For Si4GeSn3 (Cm), we search for the biaxial strain in the (001) plane that gives a density of 4.17 g/cm³ within 0.01 g/cm³. The calculations use PBE in VASP 6.6.1. Only the settings -1.2, 0, +1.2 and +2.4 % are open to calculation.

A first calculation at 0 % gives 4.28 g/cm³. The value so far is too high. Since stretching a crystal usually lowers its density, the next run moves to +1.2 %, which gives 4.22 g/cm³.

A straight line through the two latest results crosses the target near +2.2 %. We therefore calculate at +2.4 %, the nearest setting, and get 4.17 g/cm³. With this value inside the tolerance, no further run is needed.